Finding the biaxial strain in the (001) plane that gives Mo (bcc) a target c-axis Drude plasma energy

The goal is a c-axis Drude plasma energy of 8.93 eV, within 0.02 eV, for Mo (bcc), and the setting we vary is the biaxial strain in the (001) plane. All runs use PBEsol in the unnamed code. Only the settings -1.6, -0.8, +0.8 and +1.6 % are available for runs, so the search is limited to these.

At +0.8 %, the first calculation yields 8.77 eV. Since the value is too low and one point alone gives no direction, we try +1.6 % next, which yields 8.68 eV. The linear estimate from the last two runs is about −0.62 %. The closest setting we can use is −0.8 %, which yields 8.93 eV. With that, the result sits within the tolerance of the target, and the search closes after three runs.